Calculations with PBE in VASP are used to find, among 14 crystals of three elements, a crystal with a density of 15.46 g/cm³, within 0.30 g/cm³. The candidates are treated one at a time. The following table lists the known mean atomic mass of each candidate.

\begin{tabular}{lrr}
\hline
candidate & structure & mean atomic mass (u) \\
\hline
Mn2PbSb & P-6m2 & 109.7 \\
Ru4SiSn3 & R3 & 98.6 \\
NbAlTe2 & P-3m1 & 93.8 \\
ScAl3N4 & P-43m & 22.7 \\
Mn2FeCo & P4mm & 56.2 \\
HfTi3N4 & C2/m & 47.3 \\
Mn2FeSn & Heusler & 71.1 \\
FeNi2Ir & Pmm2 & 91.4 \\
SrLaCu10 & P6/mmm & 71.8 \\
HfCoO3 & R3c & 57.1 \\
Sn3SeS2 & Immm & 83.2 \\
Ta6GaPb & Pm-3 & 170.3 \\
Al3Pd4Sn & R3 & 78.2 \\
Ti6PdIr & P-6m2 & 73.2 \\
\hline
\end{tabular}

As earlier results for crystals of three elements show, those with a higher mean atomic mass mostly have a higher density as well, and this relationship informs the order in which candidates are examined.

The first candidate is Ru4SiSn3, with a density of 9.86 g/cm³.

This value is too low, so a crystal with a higher mean atomic mass is considered next: Ta6GaPb, whose mean atomic mass is 170.3 u. It gives 15.29 g/cm³.

The deviation from the target lies within the tolerance. This crystal is accordingly the one sought, found after two runs.